Which strain along [110] under uniaxial stress gives Sr2TiSnO6 (I4/m) a density of 5.70 g/cm³, within 0.01 g/cm³? Runs with vdW-DF-C09 in SIESTA settle the question. Calculations are available only at the following settings: 0, +1, +2 and +3 %.

At 0 %, the first run yields 5.77 g/cm³. It is known that stretching a crystal usually lowers its density. As the value is too high, the search moves to +1 % and obtains 5.74 g/cm³. A straight line through the two latest runs gives about +2.3 %. Rounded to the nearest setting, +2 %, the run yields 5.70 g/cm³. This is within the tolerance, which ends the search after three runs.